We seek, among 11 crystals of space group R-3m, a crystal whose density is 8.072 g/cm³, to within 0.400 g/cm³. Candidates are calculated one after another with r2SCAN in VASP 6.6.1.

We know the mean atomic mass of all candidates beforehand. It is given in the table.

| candidate | mean atomic mass (u) |
|---|---|
| Al3Rh | 46.0 |
| RbTlO2 | 80.5 |
| Sc4Cu3AgO8 | 37.9 |
| Si5PbN8 | 32.8 |
| AuPd | 151.7 |
| LiScF4 | 21.3 |
| Pb5Se2S3 | 129.0 |
| Zr4TiN5 | 48.3 |
| Zr3Hf2Se10 | 94.7 |
| MnB2 | 25.5 |
| NbW3 | 161.1 |

The choice is guided by a trend seen in earlier results for crystals of space group R-3m. In these, the density is mostly higher where the mean atomic mass is higher.

We begin with Si5PbN8, which gives 5.804 g/cm³.

The next candidate, Zr4TiN5, has a higher mean atomic mass of 48.3 u, since the last result was too low. It gives 6.925 g/cm³.

A straight line through the last two results puts the target at a mean atomic mass of about 64.2 u. Among the remaining candidates, RbTlO2 comes nearest with 80.5 u, and it gives 7.918 g/cm³.

This lies within the tolerance. This crystal is the one that was sought.